Out of 10 films with (110) faces, we look for one with a maximum atomic spin moment of 2.92 μB, within 0.07 μB, and compute the maximum atomic spin moment one candidate at a time with PBEsol in VASP 6.6.1. The structures we start from come out of an earlier relaxation with PBE, not with the method used here.

The table below collects the density of states near the Fermi level of each candidate, as earlier calculations give it.

```
candidate,crystal structure,film,DOS within 0.2 eV of the Fermi level (states/eV per atom)
Fe(110),–,"10 Å, Fe at the surface",1.152
Al2CoRh(110),P4/mmm,4.2 Å,0.949
FeCo(110),CsCl type,8.0 Å,0.723
MnFe2Ni(110),Pmmm,4.1 Å,1.133
MnAlNiSi(110),F-43m,8.0 Å,0.419
ZrCrRu2(110),P4/mmm,8.9 Å,1.306
AlFe3(110),–,"8 Å, Fe at the surface",1.016
MnNi2Ge(110),Heusler,8.2 Å,0.669
FeRh(110),CsCl type,12.8 Å,0.921
CoNiPt2(110),Pmmm,8.7 Å,1.272
```

If we look at earlier results for films with (110) faces, a higher density of states near the Fermi level mostly comes with a smaller maximum atomic spin moment. We choose the next candidate with that in mind.

The first candidate is MnNi2Ge(110), which gives 3.86 μB. That is too high, so we pick a crystal with a higher density of states near the Fermi level: Al2CoRh(110), at 0.949 states/eV per atom, which gives 0.80 μB. A straight line through the last two results puts the target at a density of states near the Fermi level of about 0.755 states/eV per atom. Of the crystals left, FeCo(110) comes nearest, at 0.723 states/eV per atom, and gives 2.89 μB. That is the one we want, so we stop the search after three runs.